Which of the crystals of space group C2/c has the wanted formation energy

Problem: which of 12 crystals of space group C2/c has a formation energy of -2.702 eV/atom, to within 0.030 eV/atom? We calculate the formation energy with PBE+U in VASP, one candidate at a time. The following table gives the known mean atomic mass of each candidate.

```
candidate,mean atomic mass (u)
BaCr2Ga2O7,41.1
NiCuSi2O6,27.4
K3Cr2O2F7,27.6
NiAgSi2O6,31.9
Li3Mn2F7,22.0
KGdW2O8,57.7
Li2VF5,20.0
Li2NiF5,20.9
Rb4Co2O5,49.1
LiNi2PbF9,38.7
CrNiAgF6,36.9
MgCrFeO4,28.0
```

Among crystals of space group C2/c, a higher mean atomic mass has so far mostly gone with a higher formation energy. This guides the choice of the next candidate.

1. The first calculation, for CrNiAgF6, gives -2.359 eV/atom.
2. The value exceeds the target. Next is K3Cr2O2F7, with a lower mean atomic mass, namely 27.6 u. The calculation gives -2.710 eV/atom.

The search ends here, since this is the crystal we wanted.